The task was to find a crystal with a transverse speed of sound of 3.1 km/s, within 0.1 km/s, among 12 crystals of space group R3. Calculations used PET-OMat-S in UPET 0.3.1, one crystal after another. Earlier work had computed the mean nearest-neighbour distance for all candidates. The values follow.

| candidate | mean nearest-neighbour distance (Å) |
|---|---|
| Fe3RuSi4 | 2.295 |
| InCo3O6 | 1.928 |
| Co3NiSi3Ge | 2.328 |
| Zr3Hf3AlSn | 2.839 |
| Ru3WGe4 | 2.457 |
| Ca3Si5Ge | 2.615 |
| Ti2MnPbO6 | 1.974 |
| Co3PtSi3Ge | 2.367 |
| Co3PdSi3Ge | 2.356 |
| TaWMoAs3 | 2.578 |
| Pt4BiSb7 | 2.715 |
| TaWMoN3 | 2.204 |

The choice followed earlier results for crystals of space group R3. In these, the transverse speed of sound was mostly lower where the mean nearest-neighbour distance was larger. First came TaWMoN3. Its transverse speed of sound was 3.6 km/s. The result was above the target. We chose Co3PtSi3Ge, whose mean nearest-neighbour distance was larger at 2.367 Å. It gave 2.7 km/s. We drew a straight line through the last two results. It reached the target at a mean nearest-neighbour distance of about 2.295 Å. The closest remaining candidate was Fe3RuSi4 (2.295 Å). It gave 4.2 km/s. A straight line through the last two results put the target at a mean nearest-neighbour distance of about 2.348 Å. Of the crystals left, Co3PdSi3Ge came nearest, with 2.356 Å. It gave 3.1 km/s. This crystal met the target of 3.1 km/s. The search ended.